The aim is the strain along [010] under uniaxial stress at which AlGaAsP (Pm) has a band gap of 0.82 eV (tolerance 0.02 eV). Runs were done with PBEsol in Quantum ESPRESSO 7.5. Only -4.5, -3, -1.5 and 0 % can be run, and nothing in between.

At -4.5 % the result is 0.65 eV.

Too low at the extreme setting means the remaining settings are all on one side. The next run uses -3 % and returns 0.82 eV. This meets the target within the tolerance. Total: two runs.